One at a time, 13 crystals that contain antimony are examined with PET-MAD-S 1.6 in UPET to find a crystal whose elastic constant C11 comes to 75.6 GPa, within 1.0 GPa. Each candidate's mean nearest-neighbour distance is known from earlier work of this kind and is shown in the following table.

| candidate | mean nearest-neighbour distance (Å) |
|---|---|
| GaIn2Sb3 (P3m1) | 2.7426 |
| GaAlSb2 (P-4m2) | 2.6681 |
| AlGa2SbP2 (P3m1) | 2.4081 |
| Al4Sb3As (P-4m2) | 2.6086 |
| MgAg4Sb2 (R-3m) | 2.8845 |
| In4Sb3P (P-4m2) | 2.7411 |
| AlIn2Sb2As (I-4m2) | 2.6707 |
| Ga3InSb2As2 (P3m1) | 2.5624 |
| Ga2InSb3 (I-4m2) | 2.6958 |
| Be2SiSnSb4 (I-4) | 2.5110 |
| Al2Ga3SbAs4 (R3m) | 2.4750 |
| Y4GaSb (R-3m) | 3.0159 |
| Al5In3Sb8 (P3m1) | 2.7089 |

Earlier results for crystals that contain antimony show that those with a larger mean nearest-neighbour distance mostly have a lower elastic constant C11, and this guides the choice among the candidates.

1. The first candidate is AlIn2Sb2As, whose elastic constant C11 comes out as 83.3 GPa.
2. The result exceeds the target, and the search turns to a larger mean nearest-neighbour distance. The choice is GaIn2Sb3, at 2.7426 Å, which yields 78.7 GPa.
3. Too high, then. Moving to a larger mean nearest-neighbour distance leads to MgAg4Sb2 (2.8845 Å), for which the calculation returns 97.6 GPa.
4. The result for MgAg4Sb2 moved away from the target, against the rule of thumb, so the mean nearest-neighbour distance is evidently not all that counts. The search continues. Since the value is too high, the next candidate should have a larger mean nearest-neighbour distance. Y4GaSb, with 3.0159 Å, gives 76.1 GPa.

That matches the target of 75.6 GPa, so this crystal is the one being looked for.